Looking through crystals that contain molybdenum for a given mean nearest-neighbour distance

I used rev-vdW-DF2 in Quantum ESPRESSO 7.5 to find which of 9 crystals that contain molybdenum reaches a mean nearest-neighbour distance of 2.7450 Å. The tolerance was 0.0100 Å, and each run covered one candidate. The candidates and their known mean atomic mass:

\begin{tabular}{lrr}
\hline
candidate & structure & mean atomic mass (u) \\
\hline
NbMoSe4 & P-6m2 & 84 \\
MoSeS & P3m1 & 69 \\
ZrMoS4 & P-6m2 & 53 \\
TiMoTe4 & C2/m & 109 \\
Mo2TeSeS2 & P3m1 & 77 \\
VMo3Te6S2 & Pmm2 & 97 \\
W3MoTe8 & P-6m2 & 139 \\
WMo3Se8 & P-6m2 & 92 \\
Mo4Te5Se2S & Cm & 101 \\
\hline
\end{tabular}

Earlier results for crystals that contain molybdenum show that those with a higher mean atomic mass mostly have a larger mean nearest-neighbour distance. I used that to choose among the candidates.

I started with NbMoSe4, which gives 2.5720 Å. The result is below the target. I moved to a crystal with a higher mean atomic mass, TiMoTe4 with 109 u. It comes out at 2.7498 Å. So this is the crystal that meets 2.7450 Å.